**Finding the share of Zn replaced by Cd that gives ZnTe (zinc blende) a chosen band gap**

Which share of Zn replaced by Cd gives ZnTe (zinc blende) a band gap of 1.65 eV, within 0.04 eV? We find out by calculation with HSE06 in the unnamed code. The crystal structures were relaxed beforehand with PBEsol. Runs are available only at 0, 25, 50, 75 and 100 %.

First run: at 50 %, the result is 1.86 eV. This value is too high. One run does not show which way to go. So a second run is made at 75 %, and it gives 1.76 eV. The last step went the right way but not far enough. So the next run is at 100 %, further on. It gives 1.62 eV. This meets the target within the tolerance. The search took three runs.